Goal: a strain normal to the plane of 0.7 % for RhRu5 (P-3m1), within 0.1 %, by adjusting the biaxial strain in the (0001) plane. All runs use PBE in VASP 6.6.1. The workflow only runs at a fixed set of settings, so I can choose among -2.4, -1.2, +1.2 and +2.4 % and no other values.

Starting at +1.2 %, I get −0.7 %.

The value so far is too low. Since a crystal that is stretched in a plane usually gets thinner across it, I moved to −1.2 %, which gave 0.7 %. The value is within the tolerance, which completes the search in two runs.